The task is to find, among 14 crystals of space group I-4, one with an isotopically pure lattice thermal conductivity at 300 K of 18.5 W/(m K), give or take 0.8 W/(m K). Each candidate is calculated in turn with PET-OMat-S in UPET.

We already know the mean atomic mass of all candidates. Here it is:

```
candidate   mean atomic mass (u)
LiCdPS4                    39.79
Al2CdS4                    42.09
LiZnPS4                    33.08
BAsO4                      24.95
GaCuHg2Se4                106.29
Hg2GeSnAs4                111.53
ZnCu2PbSe4                 89.44
LiBePS4                    25.02
LiGeBO4                    22.05
Al2HgS4                    54.68
LiPbBO4                    41.28
LiSiBO4                    15.69
Al2CdSe4                   68.89
LiSnBO4                    28.64
```

Past calculations on crystals of space group I-4 point to a trend. A higher mean atomic mass mostly comes with a lower isotopically pure lattice thermal conductivity at 300 K. This guides the choice of candidates.

We start with LiZnPS4. The calculation gives 4.2 W/(m K). The result is too low. The next pick is LiGeBO4, with a lower mean atomic mass of 22.05 u. It returns 18.0 W/(m K). That result is close enough to the target of 18.5 W/(m K). The search ends with this crystal.